# Finding a crystal with a chosen band gap among crystals that contain magnesium

The task is to find, among 10 crystals that contain magnesium, a crystal with a band gap of 1.787 eV to within 0.090 eV. Each candidate is calculated in turn with revPBE in FLEUR. The crystal structures used here had been relaxed beforehand with a different method, PBE. The table below gives the known mean atomic mass of each candidate.

\begin{tabular}{lrr}
\hline
candidate & structure & mean atomic mass (u) \\
\hline
MgAgF3 & cubic perovskite & 37.83 \\
MgVAsP & P-6m2 & 45.29 \\
Mg2TaAlO6 & Fm-3m & 35.25 \\
MgZnRh4O8 & F-43m & 44.95 \\
LaMgAlAu & F-43m & 96.79 \\
YMgAuPb & F-43m & 129.35 \\
BaMg2Sb2 & P-3m1 & 85.89 \\
Mg3Sn & Cmmm & 47.91 \\
MgVAs2 & P6\_3/mmc & 56.27 \\
Mg3ZnO4 & P4/mmm & 25.29 \\
\hline
\end{tabular}

Among crystals that contain magnesium, a higher mean atomic mass has mostly gone with a smaller band gap in earlier results, which helped direct the search.

For the first candidate, MgVAsP, the calculation gives 0.000 eV. This is too low, so a crystal with a lower mean atomic mass comes next: Mg3ZnO4, whose mean atomic mass is 25.29 u. It gives 2.554 eV. From the last two results, a linear estimate suggests a mean atomic mass of about 31.30 u. Among the remaining crystals, Mg2TaAlO6 (35.25 u) lies nearest and gives 1.741 eV. That places it within the tolerance, and the search concludes after three runs.